Here is the question. At which share of Se replaced by Te does the band gap of ZrSeS (single layer) reach 0.81 eV, within 0.07 eV? We answer it with r2SCAN calculations in VASP 6.6.1. The catch is that runs exist for 0, 25, 50 and 75 % and for nothing in between.

First try: 75 %. That gives 0.00 eV. At the extreme setting used first, the computed value is too low. The remaining settings lie on a single side, and 25 % is taken next. It gives 0.60 eV.

The last two runs define a straight line. That line reaches the target around 7 %. So we go to 0 %, which gives 0.96 eV. We have bracketed 0.81 eV between 0 % and 25 %. There is no setting between these two. Neither result is close enough. The best we have is 0 %, at 0.96 eV. Interpolating linearly, the target would sit at about 10 %.